### Finding the biaxial strain in the (0001) plane that gives TiPBr (P3m1) a target band gap

The aim was a band gap of 1.02 eV for TiPBr (P3m1), to within 0.01 eV, by adjusting the biaxial strain in the (0001) plane. The calculations used PBE+D3(BJ) in VASP 6.6.1. No settings other than -1.5, -1, -0.5 and 0 % can be used for the runs.

At 0 %, the calculation gives 1.10 eV. With the first run at the end of the available range giving a value that is too high, all remaining settings lie on one side of it. Of these, -0.5 % is tried next and gives 1.05 eV. A straight line through the last two runs reaches the target at about -0.80 %. The nearest available setting is -1 %, which gave 1.00 eV. Between -1 % and -0.5 %, two adjacent settings, the result passes the target of 1.02 eV, but neither lies within the tolerance. The search therefore concludes without a match. The nearest result is that of -1 %, at 1.00 eV, and a straight line between the two results suggests the target would be reached at approximately -0.80 %.